**Films that contain potassium screened by ionisation energy**

Task: among 11 films that contain potassium, find one with an ionisation energy of 6.45 eV, within 0.10 eV. The ionisation energy is calculated one candidate at a time with PBEsol in VASP 6.6.1. All crystals were relaxed with PBE first. Earlier calculations give the band gap of each candidate:

```
candidate          crystal structure    film  band gap (eV)
K3P(0001)                   P6_3/mmc  10.1 Å            0.3
KYS2(11-20)                     R-3m   4.1 Å            3.0
KScTeS(11-20)                    R3m   6.1 Å            1.1
KBrO3(11-20)                     R3m  18.1 Å            4.1
K2PtCl6(111)                   Fm-3m  17.3 Å            1.8
KTiS2(11-20)                    R-3m   3.7 Å            0.2
RbKIBr(110)                   P4/mmm  14.1 Å            3.9
KLaTi2O6(100)                  I-42m  11.1 Å            2.3
Rb2KScH6(110)                  Fm-3m   6.5 Å            2.9
KClO3(100)                      Pnma  13.8 Å            5.3
K2Si2Pb2O7(10-10)                P-3  14.9 Å            3.1
```

Among films that contain potassium, those with a larger band gap mostly have a higher ionisation energy, according to earlier results. The choice follows that. Starting with KLaTi2O6(100) gives 6.03 eV. Below target, so Rb2KScH6(110) is chosen for its larger band gap of 2.9 eV. It yields 4.40 eV. The result for Rb2KScH6(110) moved away from the target, against the rule of thumb. Band gap is not all that counts. To bring the value up, the next candidate has a larger band gap: KClO3(100) (5.3 eV). It returns 6.53 eV. At 6.53 eV, KClO3(100) is close enough to 6.45 eV. This took three runs in all.